Search over the biaxial strain in the (0001) plane for a target strain normal to the plane of TiTaNb2Co8 (R3m)

Using PBEsol in VASP 6.6.1, we searched for the biaxial strain in the (0001) plane at which the strain normal to the plane of TiTaNb2Co8 (R3m) came to −2.067 %, within 0.200 %. The only settings at which runs could be carried out were -3, -1.5, +1.5 and +3 %.

I started at +1.5 %, which gave −0.980 %.

At this point the value was too high. From physics, a crystal that is stretched in a plane usually gets thinner across it. Following this, +3 % was run next and gave −1.929 %. This met the target of −2.067 % within the tolerance, so the search was complete.